### Target longitudinal speed of sound among crystals of space group P4/mmm

One candidate at a time, SevenNet-0 calculations in SevenNet give the longitudinal speed of sound of 11 crystals of space group P4/mmm, until one reaches 5.4 km/s within 0.1 km/s.

Each candidate's mean atomic mass is already available, as listed below.

```
candidate   mean atomic mass (u)
Zr3HfN4                       64
WMoO6                         47
KHf2BiO6                      70
SrCaNb2O6                     41
TiAl2Cu                       41
CoCuMo2                       79
HfTa2NbMo4                   127
AlFeNi6                       54
Y2CoSn8                      108
NbAlPb2O6                     63
Ba3Zr2NbO9                    55
```

The choice is guided by earlier results for crystals of space group P4/mmm: where the mean atomic mass is higher, the longitudinal speed of sound is mostly lower.

1. The longitudinal speed of sound of SrCaNb2O6, the first candidate, comes out as 7.2 km/s.
2. The result is too high. Next is CoCuMo2, whose mean atomic mass is higher (79 u), giving 6.0 km/s.
3. A straight line through the last two results puts the target at a mean atomic mass of about 98 u. Of those left, Y2CoSn8 comes nearest (108 u) and gives 3.2 km/s.

The search closes without a hit. Its rule and the data so far call for a mean atomic mass in the range 79 u to 108 u to reach 5.4 km/s. No untried candidate lies in that range. The best result, from three runs, was 6.0 km/s for CoCuMo2.